The minimum direct gap of crystals of space group R3m: locating a crystal with a wanted value

The task is to find which of 15 crystals of space group R3m has a minimum direct gap of 0.412 eV, within 0.060 eV. For this, the minimum direct gap of one candidate after another is calculated with PBE+D4, using CP2K. The table below gives the volume per atom for each candidate, as obtained in earlier calculations.

```
candidate   volume per atom (Å³)
ZnTe                       28.64
ZnS                        19.55
GaInTeSe                   29.51
MgZnO2                     12.26
GaSe                       24.29
GaInSe2                    26.84
Al3Ga4As6P                 22.50
As2Te2Se                   25.29
InSe                       29.38
AlGaSbAs                   26.06
AlInAs2                    25.73
B4SbAsP2                   13.49
AlGa2InAs4                 24.36
ZnSiN2                     10.56
Cd5Se2S3                   26.73
```

The choice of candidates can be guided by earlier results for crystals of space group R3m. In those, the minimum direct gap was mostly smaller when the volume per atom was larger. To begin with, the minimum direct gap of GaInSe2 is calculated. It is 0.310 eV. A smaller volume per atom should bring the value up, so AlInAs2 is chosen, with 25.73 Å³. Its result is 0.405 eV. With this crystal the target is reached, so no further candidates need to be calculated.